The aim is to establish, by LDA calculations in SIESTA, the share of Ga replaced by Al at which the mean nearest-neighbour distance of GaInN2 (Pm) equals 1.966 Å to within 0.002 Å. Only the settings 0, 25, 50, 75 and 100 % are available for calculation.

The initial run was made at 25 % and gave 1.980 Å. That is too high. To establish the direction, a second run at 50 % was made, giving 1.966 Å. This meets the target of 1.966 Å within tolerance. The search is complete after two runs.